At which biaxial strain in the (001) plane does the minimum direct gap of LiBr (rock salt) reach 6.003 eV, to within 0.008 eV? Calculations with HSE06 in Quantum ESPRESSO can answer that. These values rest on structures that had already been relaxed with a different method, PBE. The calculations can only be run at a fixed set of settings: -1, 0, +1 and +2 %.

At 0 %, the starting point, the result is 5.987 eV.

With the value too low and no direction yet known, the next calculation goes to -1 %. It returns 6.008 eV. That is within the tolerance, so the search ends after two runs.